I search for the biaxial strain in the (001) plane that gives MgS (rock salt) a strain normal to the plane of -0.7 % (tolerance 0.1 %), calculating with PBE in CP2K. My calculations are restricted to -3, -1.5, +1.5 and +3 %, so the answer has to come from those runs.

At -1.5 % the first run gives 0.7 %. The last result is too high, and a crystal that is stretched in a plane usually gets thinner across it. I therefore chose +1.5 % as the next setting. Result: -0.7 %. That is inside the tolerance, and I need no further runs.